This entry determines the biaxial strain in the (001) plane at which the minimum direct gap of ZrHf3O8 (Amm2) reaches 6.0 eV, within 0.1 eV, using HSE06 calculations in VASP. The crystal structures had been relaxed with r2SCAN before these calculations. Runs exist for 0, +1, +2 and +3 % only.

The first run, at 0 %, gives 6.2 eV. Too high a value at the very first setting, which lies at one end of the range, leaves settings on one side only. Of these, +1 % is tried next and gives 6.0 eV. That result meets the target of 6.0 eV within the tolerance, so no further runs are needed.